This part of the report searches for the pressure that gives Ca3SbN (Pm-3m) a band gap of 1.252 eV, within 0.006 eV, based on calculations with HSE06@PBE in GPAW. Before these calculations, the structures of the crystals had been relaxed with a different method, PBEsol. Only the settings 0, 1.5, 3 and 4.5 GPa were available for the runs.

I started with a run at 0 GPa, which gives 1.327 eV. Run one used an end setting and came out too high. That leaves settings on one side only. Next is 1.5 GPa, which gives 1.290 eV. A linear estimate from the last two runs puts the target near 3.0 GPa, so I chose the nearest available setting, 3 GPa, where the result is 1.251 eV. This is close enough to the target of 1.252 eV, so the search ended after three runs.